Which share of Al replaced by In gives AlN (rock salt) the wanted band gap

This entry records a search over share of Al replaced by In for AlN (rock salt). The target is a band gap of 1.063 eV, within 0.200 eV, and each run is a PBE calculation in VASP. The available runs cover 0, 25, 50, 75 and 100 % and nothing in between.

Starting at 0 %, I obtain 4.423 eV. My first run used a setting at one end of the available range, and the value came out too high. That left only the settings on one side. I ran 25 % next, and it gave 1.854 eV. The value moved toward the target but not enough, so I try 50 %, further along. It gives 1.075 eV. That is close enough, so no further runs were needed.